**Search among crystals that contain tin for a crystal with a given Young's modulus**

Among 16 crystals that contain tin, we look for one with a Young's modulus of 63 GPa within 10 GPa, calculating candidates one at a time with MACE-MPA-0 in MACE 0.3.16.

From earlier calculations, the candidates have the following volumes per atom.

```
candidate   structure  volume per atom (Å³)
Si5Ge6Sn           Cm                  22.8
Ag12Sn3Sb        Pmm2                  19.6
Si3GeSn2         F222                  20.3
SiGeSn2O8         P-1                  10.6
SnSiO4           Cmmm                  10.2
SiGe2SnO8        Imm2                  10.0
Ni3Au3Sn2        Pmm2                  16.4
Zr2AuIrSn2        R3m                  22.4
CoAg2Sn          Pmm2                  17.0
Ti2SnCN2         P3m1                  11.0
MgZnSn2O6          Cm                  12.8
MgCdSn2O6          R3                  12.5
ZrTiSiSnO8        P-1                  11.1
Li2ZnSnS4       I-42m                  21.7
Li2SnN2         P-3m1                  10.4
Si2GeSnO8          C2                  16.8
```

Among crystals that contain tin, a larger volume per atom has mostly gone with a lower Young's modulus in earlier results. The choice is guided by this. The first candidate, SiGe2SnO8, gives 306 GPa. Too high. The next candidate has a larger volume per atom: Li2ZnSnS4, at 21.7 Å³, gives 52 GPa. The straight line through the last two results reaches the target near a volume per atom of 21.2 Å³. The nearest candidate left is Si3GeSn2 (20.3 Å³), with 48 GPa. Si3GeSn2 moved away from the target despite the rule of thumb, showing that the volume per atom does not decide alone. The search continues. Since the result is too low, we turn to a smaller volume per atom and take Ag12Sn3Sb (19.6 Å³). It gives 51 GPa. The value falls short of the target, so CoAg2Sn, with a smaller volume per atom of 17.0 Å³, comes next and gives 69 GPa. CoAg2Sn gives 69 GPa, which meets the target of 63 GPa after five runs.